**Picking a crystal by its mean nearest-neighbour distance: a look at crystals that contain silicon**

Out of 12 crystals that contain silicon, which one comes to a mean nearest-neighbour distance of 2.32 Å, within 0.03 Å? We check the candidates one after another with SevenNet-0 in SevenNet.

Here is the known mean atomic mass for each candidate:

```
candidate      structure  mean atomic mass (u)
CoNiPd2Si2Ge2         Pm                    66
ZrHfSiGeO8           I-4                    42
Zn2SiGeN4             Pc                    36
YTaSi2O8             I-4                    38
ZrHfSiGeO8          Imm2                    42
BeFeCoSi           F-43m                    38
ScTaSi2O8          I-4m2                    34
Fe4Si3Sn              R3                    53
Si3Sn3N8              C2                    39
ZrHfSi2O8          I-4m2                    38
SiGeO4            C222_1                    27
WMoSi4              Cmmm                    65
```

Past results for crystals that contain silicon point the way, since a higher mean atomic mass in these crystals has mostly come with a larger mean nearest-neighbour distance.

Our first calculation, for ScTaSi2O8, gives 1.71 Å. That falls short of the target, which points to a higher mean atomic mass. The choice is Fe4Si3Sn, with a mean atomic mass of 53 u, and it comes out at 2.34 Å. That settles it: this crystal is the one we were after.